Using PBE+D3(BJ) in GPAW 26.7.0, we search for the biaxial strain in the (001) plane at which the mean nearest-neighbour distance of CrBr2 (P-1) comes to 2.5147 Å, allowing a deviation of 0.0005 Å. The setting must come from the list -1, -0.5, 0, +0.5 and +1 %, as these are the only values at which a run is possible.

A first calculation at +1 % returns 2.5219 Å. The value so far is too high. Since stretching a crystal usually moves its atoms apart, the next run moves to 0 %, which gives 2.5169 Å. A straight line through the two latest runs meets the target near −0.44 %. The closest setting on offer is −0.5 %. It returns 2.5145 Å. This meets the target 2.5147 Å within the tolerance and ends the search after three runs.